Our goal is an electron affinity of 3.702 eV, within 0.060 eV, and the candidates are 16 films that contain tellurium. Each is calculated separately with PBEsol using Quantum ESPRESSO. Each candidate's band gap is available from earlier calculations, and the table that follows sets these values side by side.

| candidate | crystal structure | film | band gap (eV) |
|---|---|---|---|
| LiAgTe(110) | half-Heusler | 9.2 Å | 1.154 |
| ZnHg2Te2S(010) | Imm2 | 8.8 Å | 0.478 |
| Cs2Te(001) | Pnma | 17.1 Å | 1.759 |
| CdTe(10-10) | wurtzite | 15.8 Å | 1.100 |
| MgZnCd3Te5(11-20) | R3m | 9.0 Å | 1.660 |
| Hg5Te3Se2(11-20) | R3m | 6.8 Å | 0.659 |
| RuTe2(001) | Pa-3 | 12.8 Å | 0.227 |
| Ge2Sb2Te5(010) | Cm | 6.0 Å | 0.506 |
| MgCd3Te2S2(11-20) | R3m | 8.7 Å | 1.534 |
| Zn2TeS(11-20) | R3m | 4.0 Å | 2.648 |
| Pb5Te4Se(110) | I4/mmm | 12.8 Å | 0.871 |
| ScZn2Te3H(11-20) | P-6m2 | 3.9 Å | 0.696 |
| NaLaTe2(10-10) | R-3m | 6.6 Å | 1.248 |
| InAuTe2(11-20) | P3m1 | 6.8 Å | 0.615 |
| Ge4TeSeS2(010) | Cm | 7.9 Å | 0.741 |
| Zn3Hg3Te2Se4(100) | – | 11 Å, Te at the surface | 0.454 |

Since earlier results for films that contain tellurium show that a larger band gap mostly goes with a smaller electron affinity, the band gap of each candidate serves as a guide in choosing which one to try.

1. Taking CdTe(10-10) first, we obtain 4.155 eV.
2. Since the value lies above the target, we turn to a crystal with a larger band gap, namely MgCd3Te2S2(11-20) with 1.534 eV, and obtain 4.078 eV.
3. That result is too high, so a crystal with a larger band gap comes next: Cs2Te(001), whose band gap is 1.759 eV. It gives 1.354 eV.
4. The linear estimate based on the two most recent results is a band gap of about 1.565 eV. MgZnCd3Te5(11-20) comes closest among the remaining crystals, at 1.660 eV, and gives 3.719 eV.

This crystal is therefore the one the search was looking for.